### Biaxial strain in the (001) plane as a means of fixing the density of K3AuO (Pm-3m)

This experiment determines, with PBEsol+D3 in SIESTA, the biaxial strain in the (001) plane at which K3AuO (Pm-3m) has a density within 0.007 g/cm³ of 4.140 g/cm³. No setting other than -1.5, -1, -0.5 and 0 % can be used in the runs.

Starting at −1 %, the calculation yields 4.118 g/cm³.

The current result is too low. It is known that stretching a crystal usually lowers its density, so the search moves to −1.5 %, where the value is 4.153 g/cm³.

No setting meets the tolerance. The target of 4.140 g/cm³ lies between the results for the neighbouring settings −1.5 % and −1 %, but neither result is close enough. The nearer is −1.5 %, with 4.153 g/cm³. A straight line between the two results reaches the target at about −1.31 %.